The task is to find the pressure that brings the lattice parameter a of Re3B (Cmcm) to 2.882 Å, within 0.001 Å. Each run is a calculation with PBE in VASP 6.6.1. The choice of setting is limited. A run can be made at 0, 3, 6 and 9 GPa only.

The first run, at 0 GPa, gives 2.904 Å.

So far the result is too high. It is known that pressure usually shortens the lattice parameters. The search therefore moves to 6 GPa. The value there is 2.889 Å.

A straight line through the last two runs reaches the target at about 8.8 GPa. The nearest available setting is 9 GPa. It gives 2.882 Å.

The result is close enough to 2.882 Å. The search is complete after three runs.